This brief looks among 11 crystals that contain selenium for one with a minimum direct gap of 3.6 eV, with a tolerance of 0.1 eV. Runs use LAK in VASP, one candidate at a time. The crystal structures were relaxed beforehand with PBE.

Below, I list the known mean atomic mass of every candidate.

| candidate | structure | mean atomic mass (u) |
|---|---|---|
| MgSe | P6_3mc | 51.64 |
| Sn2Pb4TeSeS4 | Amm2 | 116.75 |
| Mg3Cd3Se5S | P3m1 | 69.76 |
| Cd6Se5S | P3m1 | 91.78 |
| Mg3ZnSe2S2 | I4/mmm | 45.04 |
| Na2SeO4 | Fddd | 26.99 |
| In2CdSe4 | I-42m | 93.99 |
| Cd5Hg3SeS7 | R3m | 91.70 |
| MgZn3HgSe5 | R3m | 81.59 |
| BaSeO4 | Pnma | 46.72 |
| AlGa2InSe6 | R3 | 75.51 |

For crystals that contain selenium, earlier results show mean atomic mass and minimum direct gap mostly moving in opposite directions: a higher mean atomic mass usually means a smaller minimum direct gap. I pick candidates accordingly. The search begins with BaSeO4, with a minimum direct gap of 4.6 eV. The result is above the target. Next is Mg3Cd3Se5S, whose mean atomic mass is higher at 69.76 u. It gives 1.9 eV. The linear estimate from the last two runs is a mean atomic mass near 55.25 u. The closest remaining candidate is MgSe, at 51.64 u. It gives 3.6 eV. That puts it within the tolerance of the target, so this is the crystal sought, found after three runs.